Task for AlB3N4 (P3m1): tune the biaxial strain in the (11-20) plane until the minimum direct gap hits 4.958 eV, within 0.020 eV. All runs use PBE in GPAW. We can run the calculations only at -2, -1, 0, +1 and +2 %.

The run at +2 % gives 4.489 eV.

The value from the first run, at an end of the range, is too low. The search therefore continues on the remaining side with 0 %, and the result is 4.892 eV.

Right direction, too short a step. The next run at -1 % gives 4.949 eV.

The value is close enough to 4.958 eV, so the search closes after three runs.